Among 13 point defects in crystals that contain selenium, a crystal with a change in volume per atom of -2.711 %, within 0.200 %, was sought. Candidates were calculated one after another with rev-vdW-DF2 in VASP. The distance to the site's neighbours of each candidate was already known from earlier calculations and is listed below.

```
candidate	crystal structure	defect	mean distance to neighbours (Å)
GaIn2SeS3	P3m1	Cd-doped, cell of 28 atoms	2.7133
Pt3Te2Se4	P3m1	In-doped, cell of 36 atoms	2.7557
WMoTeSe3	P3m1	Ta-doped, cell of 24 atoms	2.6630
ZrHfSe4	P-3m1	25% Br, +1.5% biaxial strain in the (0001) plane	2.8146
TiSnSe2S2	P3m1	As-doped, cell of 24 atoms	2.6863
BiSb3Te5Se	R3m	Ge-doped, cell of 30 atoms	3.0159
PtSn2Se2S4	P-3m1	P-doped, cell of 36 atoms	2.6008
InSe	P6_3/mmc	6.25% Co	2.7058
TiPtSe2S2	P3m1	12.5% Cl	2.5176
Sn2SeS3	Cm	16.7% Cl	2.8023
GeSb2Te3Se	R3m	P-doped, cell of 28 atoms	2.6636
PtSeS	P3m1	25% N	2.2516
PtSnSe4	P2/m	As-doped, cell of 24 atoms	2.6620
```

Among point defects in crystals that contain selenium, earlier results had shown that a larger distance to the site's neighbours was mostly accompanied by a larger change in volume per atom. I used this to choose the next candidate. The first candidate was Ta-doped WMoTeSe3, whose change in volume per atom came out as 0.592 %. Since the result was too high, the next candidate was chosen with a smaller distance to the site's neighbours. This was TiPtSe2S2 with 12.5% Cl (2.5176 Å), which gave -2.659 %. This crystal met the target within the tolerance, which concluded the search after two runs.